The question is which of 12 crystals that contain oxygen has a minimum direct gap of 7.2 eV, within 0.3 eV. The minimum direct gap is calculated for one candidate at a time with G0W0@PBE in VASP 6.6.1. Prior to these calculations, the structures were relaxed with PBE.

The candidates are listed with their known mean atomic mass.

```
candidate,structure,mean atomic mass (u)
MgTiO3,R-3,24
ZrHfTiO6,P3m1,46
MgSiO3,R-3,20
NaSn2BiO6,P4mm,57
Sr2TeO,R-3m,80
AlHO2,Pmn2_1,15
TiSi2O6,C222,22
MgPbO3,R3c,56
KNbO3,R3m,36
ZrO2,I4_1/amd,41
CaSnB2O6,R-3,28
CaTiO3,R3m,27
```

The candidates were chosen with the help of a trend seen in earlier results for crystals that contain oxygen: where the mean atomic mass is higher, the minimum direct gap is mostly smaller. The first candidate is CaSnB2O6, for which 6.3 eV is obtained. Too low a value is found, so the search moves to a lower mean atomic mass. For MgSiO3, with 20 u, 8.6 eV is obtained. Fitting a straight line to the last two results gives a mean atomic mass of about 25 u. So MgTiO3 is next, at 24 u. Its result is 5.6 eV. Following a straight line through the last two results, a mean atomic mass of about 22 u should fit. TiSi2O6, with 22 u, is the nearest remaining and gives 7.2 eV. With 7.2 eV, TiSi2O6 lies within the tolerance, and the search ends after four runs.